### The share of Ni replaced by Pt needed for a target mean nearest-neighbour distance in ScNi (CsCl type)

This search looks for the share of Ni replaced by Pt at which the mean nearest-neighbour distance of ScNi (CsCl type) hits 2.7045 Å to within 0.0020 Å, using PBEsol as implemented in VASP. The setup allows runs at 0, 33.3, 66.7 and 100 % and at nothing in between.

A first calculation at 33.3 % yields 2.7106 Å. That is too high, and a single run does not tell us which way to go, so we make a second run at 100 %. It gives 2.8245 Å.

The last step went the wrong way, so we go to the other side, to 0 %. It gives 2.7044 Å. This is within the tolerance, and the search is complete after three runs. By interpolation between the runs, 2.7045 Å exactly corresponds to about 0.5 %.

The runs described above are listed below in the order in which they were made.

```
share replaced (%)	mean nearest-neighbour distance (Å)
33.3	2.7106
100	2.8245
0	2.7044
```